## Searching crystals of space group R3m for a chosen elastic constant C44

In this example, the question is which of 14 crystals of space group R3m has an elastic constant C44 of 48.1 GPa, within 5.0 GPa. We calculate the elastic constant C44 for one candidate at a time, using PET-MAD-S 1.6 in UPET.

From earlier calculations we already know the volume per atom of each candidate. The table lists them.

```json
[
  {"candidate": "HfTiSiN", "volume per atom (Å³)": 13.79},
  {"candidate": "Al8Bi4AsP3", "volume per atom (Å³)": 26.30},
  {"candidate": "Al5As2P2N", "volume per atom (Å³)": 19.26},
  {"candidate": "Ga7Sb5As2", "volume per atom (Å³)": 27.15},
  {"candidate": "B4P3N", "volume per atom (Å³)": 10.30},
  {"candidate": "HfWSiC", "volume per atom (Å³)": 14.03},
  {"candidate": "Al4As3P", "volume per atom (Å³)": 22.30},
  {"candidate": "Mg2Cd2HgS5", "volume per atom (Å³)": 24.46},
  {"candidate": "AlInB2As4", "volume per atom (Å³)": 19.31},
  {"candidate": "AlIn4P5", "volume per atom (Å³)": 24.64},
  {"candidate": "ZrTiCS", "volume per atom (Å³)": 14.14},
  {"candidate": "AlIn4N5", "volume per atom (Å³)": 14.52},
  {"candidate": "Hf2Ti2C3N", "volume per atom (Å³)": 11.18},
  {"candidate": "Al2In3Sb4P", "volume per atom (Å³)": 30.74}
]
```

What do earlier results for crystals of space group R3m tell us? Mostly, a larger volume per atom goes together with a lower elastic constant C44, and we will let this guide the choice.

First on the list is AlInB2As4, which gives an elastic constant C44 of 39.4 GPa. Because the result is too low, we choose Al5As2P2N, whose volume per atom of 19.26 Å³ is smaller. Its result is 42.0 GPa. This is too low, so a crystal with a smaller volume per atom is taken next: AlIn4N5, with 14.52 Å³. It gives 50.1 GPa. This crystal matches the target, which ends the search after three runs.